Which pressure gives CdSnO2 (P4mm) a density of 7.203 g/cm³, to within 0.030 g/cm³? Runs with LDA in CP2K settle the question. For this task, you pick your runs from 0, 1.5, 3 and 4.5 GPa and from nothing else.

A first calculation at 0 GPa gives 6.734 g/cm³. The current value is too low. From physics we know that pressure raises the density, so 1.5 GPa is the sensible next choice. It yields 7.005 g/cm³. Drawing a straight line through the last two results puts the target near 2.6 GPa. The run at 3 GPa, the nearest setting, gives 7.224 g/cm³. The value is within the tolerance, and the search ends after three runs.